Using PBE in CP2K 2026.2, candidates from 13 films that contain tellurium are calculated in turn to find an electron affinity of 4.24 eV, within 0.03 eV. Band gap of each candidate, from earlier calculations:

| candidate | crystal structure | film | band gap (eV) |
|---|---|---|---|
| GeTe(11-20) | R3m | 10.5 Å | 0.677 |
| Zn5TeSe2S2(11-20) | R3m | 4.0 Å | 2.718 |
| InAuTe2(11-20) | R3m | 9.3 Å | 0.776 |
| ZnTe(110) | zinc blende | 10.9 Å | 1.731 |
| Ge2SnTeSe2(11-20) | P3m1 | 6.2 Å | 0.646 |
| Cd2HgTe2Se(100) | I-4m2 | 6.9 Å | 1.021 |
| SnPb4Te2Se3(11-20) | R3m | 4.5 Å | 1.300 |
| Y2Te2O(11-20) | P-6m2 | 4.0 Å | 0.735 |
| ZnCd4Te5(100) | Imm2 | 9.2 Å | 1.557 |
| KInTe2(101) | I4/mcm | 11.4 Å | 1.267 |
| Ge5Te4S(010) | Cm | 8.3 Å | 0.875 |
| ReMoTe2S2(110) | Imm2 | 10.2 Å | 0.201 |
| Sb4Te3Se3(110) | C2/m | 7.0 Å | 0.816 |

For films that contain tellurium, earlier calculations found a smaller electron affinity mostly where the band gap is larger. The next candidate is picked on that basis. A first calculation for Cd2HgTe2Se(100) gives 4.15 eV. Since the value is too low, Sb4Te3Se3(110) is tried next for its smaller band gap of 0.816 eV. It gives 4.22 eV. This is the crystal sought, and the search ends.